Which of 10 crystals that contain silicon has a Fermi velocity of 6.5 ×10⁵ m/s, within 0.2 ×10⁵ m/s? The Fermi velocity is calculated for one candidate at a time with r2SCAN in the unnamed code.

Earlier calculations give the following mean nearest-neighbour distances for the candidates.

| candidate | structure | mean nearest-neighbour distance (Å) |
|---|---|---|
| NiSi2 | fluorite | 2.331 |
| WSiC2 | R3m | 1.930 |
| NiSi | rock salt | 2.353 |
| MoSiC2 | R3m | 1.929 |
| NiSi | P6_3/mmc | 2.228 |
| CoSi2 | fluorite | 2.301 |
| Si3C | R3m | 2.023 |
| VSiC2 | R3m | 1.905 |
| NbSiC2 | R3m | 1.960 |
| TaSiC2 | P-4m2 | 1.968 |

The choice is guided by earlier results for crystals that contain silicon, in which the Fermi velocity is mostly higher where the mean nearest-neighbour distance is larger. Starting with CoSi2, the result is 7.8 ×10⁵ m/s. To lower the result, NiSi (P6_3/mmc), with a smaller mean nearest-neighbour distance of 2.228 Å, is calculated next: 7.7 ×10⁵ m/s. The value is too high. TaSiC2 is calculated next, because its mean nearest-neighbour distance of 1.968 Å is smaller. The result is 4.2 ×10⁵ m/s. To raise the result, Si3C, with a larger mean nearest-neighbour distance of 2.023 Å, is calculated next: 6.7 ×10⁵ m/s. Si3C gives 6.7 ×10⁵ m/s, meeting the target after four runs.